The target is a uniaxial stress of -4.266 GPa for AlNi3 (Cu3Au type), within 0.500 GPa, and the setting to be found is the strain along [111] under uniaxial stress. All runs use EAM in LAMMPS 22 Jul 2025. Runs are possible at -1.6, -0.8, +0.8 and +1.6 % and at no other setting.

We start at -1.6 %, which gives -5.209 GPa. With the result too low, the choice of the next setting follows from the fact that more stretching needs more tensile stress. Running +0.8 % gives 2.513 GPa. With the target between the results at -1.6 % and +0.8 %, the run at -0.8 % comes next and gives -2.576 GPa. The target of -4.266 GPa falls between the results of neighbouring settings -1.6 % and -0.8 %. Neither of these is within the tolerance, and there is no setting in between, so the search stops here. The closer of the two is -1.6 %, with -5.209 GPa. On a straight line between the two results, -4.266 GPa would be reached at about -1.31 %.